## Tuning the pressure of KTaO3 (cubic perovskite) by biaxial strain in the plane normal to [001]

Target: a pressure of -7.8 GPa for KTaO3 (cubic perovskite), to within 0.4 GPa. Variable: biaxial strain in the plane normal to [001]. Calculations: LDA, the unnamed code. Calculations are available only at +0.6, +1.2, +1.8, +2.4 and +3 %.

Starting at +3 %, the value obtained is -9.2 GPa. The result is too low. The next setting, +2.4 %, was taken on the side indicated by the fact that stretching a crystal lowers the pressure in it. It gave -7.6 GPa. This satisfies the tolerance for the target value -7.8 GPa, and the search ends after two runs.